# Setting the density of Sc2GaIn2N5 (R3m) by biaxial strain in the (0001) plane

The goal is the biaxial strain in the (0001) plane at which Sc2GaIn2N5 (R3m) has a density of 6.807 g/cm³, to within 0.010 g/cm³. Each run uses PBEsol in Quantum ESPRESSO 7.5. Calculations can be done for -1, -0.5, 0, +0.5 and +1 % and for no other setting.

We start at 0 % and get 6.710 g/cm³. So far the result is too low. We know that stretching a crystal usually lowers its density. That points to -0.5 %, which gives 6.760 g/cm³. A linear estimate from the last two points gives about -0.97 %. We run the closest available setting, -1 %, and get 6.811 g/cm³. Close enough to the target of 6.807 g/cm³. The search ends after three runs.

All runs described above appear below, in order.

| strain (%) | density (g/cm³) |
|---|---|
| 0 | 6.710 |
| -0.5 | 6.760 |
| -1 | 6.811 |